The film height of Pt4SnSe10 (single layer) depends on the biaxial strain in its plane. We look for the setting that gives 2.872 Å, within 0.005 Å. Each run uses GFN1-xTB in tblite. The runs exist for 0, +1, +2 and +3 %, and for no other settings.

We begin with 0 %. This gives 2.905 Å. The first run used a setting at one end of the range and gave a value that is too high. Only settings on one side remain. The next run therefore uses +2 %, which gives 2.844 Å. The linear estimate from the last two runs is about +1.1 %. The nearest setting we can use is +1 %. The result is 2.875 Å. We are within the tolerance now, and the search stops after three runs.